**Locating a crystal with a specified density among crystals that contain nitrogen**

Calculations with SCAN in VASP 6.6.1 were made, one candidate at a time, to find which of 15 crystals that contain nitrogen reached a density of 5.51 g/cm³, within 0.30 g/cm³.

The table below gives the mean atomic mass of every candidate, which was known beforehand.

| candidate | mean atomic mass (u) |
|---|---|
| Sr6BiSbN2 (Fm-3m) | 88.4 |
| V2W3N5 (P-6m2) | 72.3 |
| TaNb3N4 (Pmm2) | 64.5 |
| AlBPN (P3m1) | 20.7 |
| In2PN (P3m1) | 68.7 |
| Zr5C2N3 (R-3m) | 52.2 |
| ScB3N4 (Amm2) | 16.7 |
| InAlN2 (P3m1) | 42.5 |
| ScBN2 (P4/mmm) | 20.9 |
| Sc3Al3Ga2N8 (Pm) | 29.2 |
| Ti2NbW3N6 (P3m1) | 68.7 |
| GaBPN (P3m1) | 31.4 |
| TiVN2 (P4/mmm) | 31.7 |
| InBPN (P3m1) | 42.7 |
| Zr3Hf2VN6 (P3m1) | 63.8 |

For crystals that contain nitrogen, a higher mean atomic mass had mostly coincided with a higher density in earlier results, so candidates were selected with this in mind. First, GaBPN was calculated, with a result of 4.44 g/cm³. The result was too low. A candidate with a higher mean atomic mass was therefore chosen, InAlN2 at 42.5 u, and it gave 5.48 g/cm³. The search therefore ended with this crystal, which came within the tolerance of the target.